The aim is to find the share of S replaced by Se at which the lattice parameter a of NbS2 (CdI2 type) reaches 3.3843 Å, within 0.0007 Å. Calculations with r2SCAN+D3(BJ)-ATM in the unnamed code are used to answer this. Only the settings 0, 2.78, 5.56 and 12.5 % were available for the runs.

The search begins at 0 %, with a result of 3.3752 Å. The opening run sat at one end of the available settings, and the value it produced was too low. The remaining candidates all lie on one side, so 2.78 % comes next. Its result is 3.3812 Å. Moving on in the same direction, the next run at 12.5 % yields 3.3892 Å, as the previous step was not large enough. According to a straight line through the previous two runs, the target lies at about 6.5 %. At 5.56 %, the setting closest to this, the calculation gives 3.3847 Å. This meets the target of 3.3843 Å within the tolerance, so the search stops after four runs.